## SiC (zinc blende): finding the share of Si replaced by Ge that gives the wanted Young's modulus

To find the share of Si replaced by Ge at which the Young's modulus of SiC (zinc blende) comes to 383 GPa, give or take 5 GPa, I did a series of PBE runs in VASP 6.6.1. I have 0, 25, 50, 75 and 100 % to choose from when setting up runs, and nothing in between.

At 75 % the result is 364 GPa.

Since the result is too low and I could not yet tell which way to move, I tried 25 %: 408 GPa.

By a straight line through the two latest results the target lies at about 53 %. At 50 %, the closest available, I get 385 GPa.

This meets the target of 383 GPa within the tolerance, and I stopped after three runs.

For reference, I have collected all of these runs below in the order I ran them.

| share replaced (%) | Young's modulus (GPa) |
|---|---|
| 75 | 364 |
| 25 | 408 |
| 50 | 385 |